### Finding the pressure that gives Co3PdPt2O6 (C2/m) its target volume per atom

This memo tracks a search: for Co3PdPt2O6 (C2/m), what pressure brings the volume per atom to 9.92 Å³ within 0.03 Å³? Each run uses PBEsol in VASP 6.6.1. Keep in mind that the calculations can only be done at 0, 4, 8 and 16 GPa.

We start at 0 GPa and get 10.08 Å³. So far the result is too high. We know that pressure lowers the volume per atom, so that points to 8 GPa as the next setting. It gives 9.79 Å³.

A linear estimate from the last two points puts the target near 4.4 GPa, so we run the closest setting, 4 GPa, and get 9.93 Å³. That is inside the tolerance, so the search stops here after three runs.